Locating the share of Pb replaced by Ge at which PbSe (rock salt) reached the desired lattice parameter a

For PbSe (rock salt), the aim was to find the share of Pb replaced by Ge at which the lattice parameter a came to 6.11 Å, to within 0.03 Å. This was done by calculations with PBE, using GPAW. Only the settings 0, 25, 50, 75 and 100 % were open to calculation.

The search began at 75 %, where the value came out at 5.82 Å. As the result lay below the target and the direction was not yet known, a second run was made at 100 %. This gave 5.64 Å. The last two runs, joined by a straight line, pointed to about 35 %. The next run was therefore made at 25 %, the nearest setting available, and gave 6.10 Å. It fell within the tolerance, so the search stopped at this point.